We have 9 crystals that contain nitrogen. We look for one with a minimum direct gap of 1.1 eV, within 0.1 eV. Each candidate is calculated separately with r2SCAN, using the unnamed code. All structures were first relaxed. This was done with PBEsol.

Each candidate comes with a known mean atomic mass, shown in the table.

```json
[
  {"candidate": "Si2GeN4", "structure": "Pm", "mean atomic mass (u)": 26.40},
  {"candidate": "MgSiN2", "structure": "I-42d", "mean atomic mass (u)": 20.10},
  {"candidate": "YSc5N6", "structure": "C2/m", "mean atomic mass (u)": 33.14},
  {"candidate": "MgScGaSnN4", "structure": "Pm", "mean atomic mass (u)": 39.22},
  {"candidate": "AlB2N3", "structure": "P3m1", "mean atomic mass (u)": 15.10},
  {"candidate": "ScB2N3", "structure": "P3m1", "mean atomic mass (u)": 18.10},
  {"candidate": "TiSiN2O", "structure": "Cc", "mean atomic mass (u)": 23.99},
  {"candidate": "HfSn2N4", "structure": "Pm", "mean atomic mass (u)": 67.42},
  {"candidate": "ZrSn2N4", "structure": "Pm", "mean atomic mass (u)": 54.95}
]
```

Among crystals that contain nitrogen, a higher mean atomic mass mostly goes with a smaller minimum direct gap. This is known from earlier results, and it guides our choice. We start with MgSiN2. The result is 4.3 eV. This is too high. So we pick a crystal with a higher mean atomic mass: ZrSn2N4, with 54.95 u. It gives 1.2 eV. The search ends here, since this crystal is the one we looked for.